We search for the pressure at which the lattice parameter c of K2CdHgCl6 (P4/mmm) reaches 10.157 Å within 0.020 Å, computing each run with PBEsol in VASP. The setup permits runs at 0, 1.5, 3 and 4.5 GPa. No intermediate or further settings enter the calculation.

The first run, at 0 GPa, gives 10.422 Å.

So far the value is too high. We know that pressure usually shortens the lattice parameters. The next run therefore uses 3 GPa and returns 10.168 Å. That meets the tolerance, so no further run is needed.